Goal: find among 11 crystals that contain niobium a crystal whose basal-plane Drude plasma energy is 8.4 eV, within 0.2 eV. Each candidate was calculated separately with PBEsol in GPAW 26.7.0.

From earlier calculations we had the following values of Fermi velocity for the candidates.

| candidate | structure | mean Fermi velocity (×10⁵ m/s) |
|---|---|---|
| TaNbGe | P3m1 | 4.291 |
| Nb2W | P-3m1 | 5.023 |
| NbCrC | P3m1 | 3.809 |
| NbAl | I4_1/amd | 4.373 |
| NbRuGe | P-6m2 | 5.667 |
| NbB2 | P6/mmm | 8.337 |
| TaNbN2 | P-3m1 | 4.379 |
| Nb2GaC | R3m | 4.811 |
| NbVCN | P3m1 | 2.840 |
| NbMo2 | I4/mmm | 7.576 |
| NbSiC2 | P3m1 | 3.072 |

Earlier results for crystals that contain niobium showed that those with a higher Fermi velocity mostly have a higher basal-plane Drude plasma energy. This guided the choice of candidates. For NbAl, the first candidate, the result was 3.6 eV. The result fell short of the target, so we went to NbB2, whose Fermi velocity of 8.337 ×10⁵ m/s is higher. It gave 8.4 eV. That matched the target of 8.4 eV, and no further crystals were checked.